The Fermi velocity of crystals that contain sulfur: a search for a given value

Which of 9 crystals that contain sulfur has a Fermi velocity of 1.3 ×10⁵ m/s, within 0.2 ×10⁵ m/s, is examined here with PBE+D3(BJ) in CP2K, the Fermi velocity being calculated for one candidate at a time. For each candidate, the volume per atom obtained in earlier calculations is given in the table below.

| candidate | structure | volume per atom (Å³) |
|---|---|---|
| AgS2N | Imm2 | 17.534 |
| GaS | zinc blende | 24.854 |
| BiS3 | R3m | 24.131 |
| NaS | zinc blende | 30.333 |
| CdSnS2 | P4/mmm | 22.120 |
| LuS | rock salt | 18.788 |
| AgS | zinc blende | 22.327 |
| CaS3 | Pmm2 | 20.844 |
| GeSnCS | R3m | 19.813 |

For crystals that contain sulfur, it is known from earlier results that the Fermi velocity is mostly lower where the volume per atom is larger. This relation served as a guide in the search.

The first candidate is AgS, for which a Fermi velocity of 4.8 ×10⁵ m/s is obtained.

The value is too high, and GaS, having a larger volume per atom of 24.854 Å³, is therefore examined. It gives 3.9 ×10⁵ m/s.

The result lies above the target. Accordingly, NaS, whose volume per atom of 30.333 Å³ is larger, is calculated next and gives 1.2 ×10⁵ m/s.

This crystal is therefore the one that was sought, and the search was concluded after three runs.